To find which of 11 crystals of space group Pm has a formation energy of −1.14 eV/atom within 0.04 eV/atom, candidates are calculated singly with PBEsol in Quantum ESPRESSO. Earlier calculations give the mean nearest-neighbour distance for every candidate, as listed below.

```
candidate     mean nearest-neighbour distance (Å)
Al5InP4N2                                  2.1154
Ga6Sb3As2P                                 2.4702
LiAg5Ge2                                   2.7909
ScZnAlSnN4                                 1.9822
Ni3RuSi3Ge                                 2.3197
Ga2In2As3N                                 2.2839
MgZnCd2As2I2                               2.5688
ZrZnAl2N4                                  1.9241
Zr2NbCN2                                   2.1773
MgCd3Te2Se2                                2.6579
Mg3HgSe4                                   2.5794
```

Earlier results for crystals of space group Pm show that those with a larger mean nearest-neighbour distance mostly have a higher formation energy. This trend guided the choice of candidates.

For ScZnAlSnN4, the first candidate, the formation energy comes out as −0.79 eV/atom.

The target lies below this value, so ZrZnAl2N4, at a smaller mean nearest-neighbour distance of 1.9241 Å, is calculated next: −1.15 eV/atom.

This is the crystal that was looked for, and the search ends.